### The mean nearest-neighbour distance of CoNiPt4 (P4/nmm) as a function of shear strain between [110] and [001]

My aim in this section is to find the shear strain between [110] and [001] at which CoNiPt4 (P4/nmm) attains a mean nearest-neighbour distance of 2.6390 Å, to within 0.0030 Å. The calculations were done with HSE06, using the unnamed plane-wave code. Calculations are available only at the following settings: 0, +1.5, +3 and +4.5 %.

A first calculation at +3 % yields 2.6185 Å. Being below the target, this result calls for a second run to establish the direction. At +1.5 % I obtain 2.6381 Å. This lies within the tolerance of the target, so I end the search here, after two runs.